## Search among crystals of space group Cmmm for a target net spin moment per atom

Among 11 crystals of space group Cmmm, one with a net spin moment per atom of 2.297 μB within 0.080 μB is sought. r2SCAN calculations in GPAW 26.7.0 treat one candidate at a time. For each candidate, the mean nearest-neighbour distance is known from earlier calculations:

```json
[
  {"candidate": "Li2CoCl4", "mean nearest-neighbour distance (Å)": 2.465},
  {"candidate": "Nb3VO8", "mean nearest-neighbour distance (Å)": 1.997},
  {"candidate": "InFe5", "mean nearest-neighbour distance (Å)": 2.516},
  {"candidate": "Fe2Ni9Pt", "mean nearest-neighbour distance (Å)": 2.472},
  {"candidate": "Nb3MoO8", "mean nearest-neighbour distance (Å)": 2.003},
  {"candidate": "Ta2NiO6", "mean nearest-neighbour distance (Å)": 1.949},
  {"candidate": "VCdO3", "mean nearest-neighbour distance (Å)": 1.890},
  {"candidate": "ZnFe5", "mean nearest-neighbour distance (Å)": 2.485},
  {"candidate": "GaFe5", "mean nearest-neighbour distance (Å)": 2.500},
  {"candidate": "Ta2CuO6", "mean nearest-neighbour distance (Å)": 1.948},
  {"candidate": "GaFeCo2", "mean nearest-neighbour distance (Å)": 2.450}
]
```

In earlier results for crystals of space group Cmmm, those whose mean nearest-neighbour distance is larger mostly have a larger net spin moment per atom. The selection follows this rule, restricted to crystals of space group Cmmm.

1. Nb3MoO8 comes first and gives 0.218 μB.
2. Below target, so a larger mean nearest-neighbour distance is needed. InFe5, at 2.516 Å, gives 2.259 μB.

This crystal is the one that was looked for. No further candidates are checked.